To find out at which shear strain between [001] and [100] the mean nearest-neighbour distance of FeNi3Pd3Pt (P-4m2) equals 2.616 Å to within 0.001 Å, a series of EAM calculations was run in LAMMPS. Only the settings 0, +0.75, +1.5 and +2.25 % were available for the runs.

Starting at +2.25 %, the calculation returns 2.594 Å. A value below the target was obtained in the first run, which used a setting at one end of the range. The search is therefore continued on the one remaining side, with +0.75 %. The result is 2.609 Å. A straight line through the last two runs reaches the target at about +0.05 %, so the next run was made at the nearest available setting, 0 %, which gives 2.615 Å. This meets the target of 2.616 Å within the tolerance, which brought the search to an end.